Which of the crystals that contain indium meets a band gap target

One candidate at a time, the band gap is calculated with GLLB-SC in GPAW until one of 12 crystals that contain indium gives 2.11 eV within 0.07 eV. Geometries come from an earlier relaxation with LDA. The table gives the known mean atomic mass of each candidate.

| candidate | mean atomic mass (u) |
|---|---|
| AlGa6InAs6P2 (Cm) | 66.98 |
| AlGaIn2As4 (Pmm2) | 78.25 |
| Al2InAs3 (I-4m2) | 65.59 |
| InP (zinc blende) | 72.90 |
| Sc3AlIn2N6 (C2/m) | 39.63 |
| AlInAsP (R3m) | 61.92 |
| GaInO3 (P6_3/mmc) | 46.51 |
| ScInCu2O4 (C2/m) | 43.86 |
| InAlN2 (Pmn2_1) | 42.45 |
| ScIn5N6 (P31m) | 58.59 |
| In2AsP (P3m1) | 83.88 |
| GaInN2 (Pmn2_1) | 53.14 |

Guide for the search: in crystals that contain indium, earlier results pair a higher mean atomic mass mostly with a smaller band gap.

Run 1: GaInO3. Result 3.82 eV. Since the value is above the target, AlGaIn2As4 follows, with its higher mean atomic mass of 78.25 u. It gives 1.06 eV. Linear estimate from the last two results: mean atomic mass about 66.17 u. Closest remaining candidate Al2InAs3 (65.59 u) gives 2.19 eV. A linear estimate through the last two points gives a mean atomic mass of about 66.49 u. Candidate AlGa6InAs6P2 (66.98 u) is nearest and gives 1.40 eV. No crystal found. The results and the search rule place the mean atomic mass of the wanted crystal between 65.59 u and 66.98 u. None of the remaining untried candidates lies in that interval. Nearest value: 2.19 eV, for Al2InAs3.